The question was which of 13 crystals of space group I-4m2 that contain oxygen had an elastic constant C44 of 55.3 GPa, within 4.0 GPa. The elastic constant C44 was calculated for one candidate at a time with rigid-ion Morse in LAMMPS. Values of volume per atom from earlier calculations were available for all candidates and are given below.

| candidate | volume per atom (Å³) |
|---|---|
| TiSiO4 | 10.2 |
| MgZn4O5 | 11.7 |
| Mg2Zn3O5 | 11.8 |
| ZrSiGeSnO8 | 11.4 |
| SiGeO4 | 9.6 |
| ZrTiO4 | 12.9 |
| SiGeSn2O8 | 11.2 |
| ZrSi2SnO8 | 10.8 |
| SnSiO4 | 11.1 |
| CaZn2O3 | 13.6 |
| TiSi2SnO8 | 10.5 |
| Zr2SiGeO8 | 11.4 |
| Zr2TiSiO8 | 11.6 |

The search was guided by a trend seen earlier for crystals of space group I-4m2 that contain oxygen: where the volume per atom was larger, the elastic constant C44 was mostly lower.

The calculation for MgZn4O5, the starting candidate, gave 66.1 GPa. Too high. The search moved to a larger volume per atom and chose Mg2Zn3O5, at 11.8 Å³, which gave 63.7 GPa. Since the value exceeded the target, the next candidate was ZrTiO4, with a larger volume per atom of 12.9 Å³. Its result was 52.7 GPa. As this crystal met the target of 55.3 GPa, it was taken as the result of the search.